Calculations with AM05 in ABINIT are used to determine the biaxial strain in the (0001) plane at which NaTaN2 (R-3m) has a minimum direct gap of 1.677 eV, within 0.009 eV. For the relaxation of the structures, which was done first, PBEsol was used. Calculations are available only at 0, +1.5, +3 and +4.5 %, so the question can be answered only for these settings.

The first run, at 0 %, gives 1.856 eV.

Because the opening run at the extreme end of the range already produced a value above the target, the search could move in one direction only. At +3 % the result was 1.738 eV.

A linear estimate based on the last two results gives about +4.6 %. At +4.5 %, the nearest available setting, the value is 1.675 eV.

In total three runs were needed, as this result falls within the tolerance.